### Locating the share of Sr replaced by Ca at which SrTe (rock salt) attains a given volume per atom

At what share of Sr replaced by Ca does the volume per atom of SrTe (rock salt) reach 33.95 Å³, within 0.20 Å³? We answer this with PBEsol calculations in VASP 6.6.1. Runs are limited to 0, 25, 50, 75 and 100 %, and no intermediate settings are available.

At 0 %, the starting point, the result is 36.17 Å³.

A value that is too high at the outermost setting leaves only one direction for the search. The next run therefore used 50 %, and the value obtained was 33.84 Å³.

The deviation from the target is now within the tolerance. In all, two runs were made.